# Tuning the volume per atom of Si (diamond) by share of Si replaced by Ge

Runs with LDA in CP2K search for the share of Si replaced by Ge that brings the volume per atom of Si (diamond) to 19.54 Å³, within 0.10 Å³. The available settings are 0, 25, 50, 75 and 100 %, and nothing in between can be run.

Run one: 100 %, giving 21.86 Å³. Already at an end of the range, the first run gave a value that is too high. That leaves settings on one side only. Next is 50 %, which gives 20.59 Å³.

By a linear estimate, the target lies near 9 %. The next run uses the nearest setting, 0 %, and returns 19.57 Å³. Close enough to 19.54 Å³. The search stops after three runs.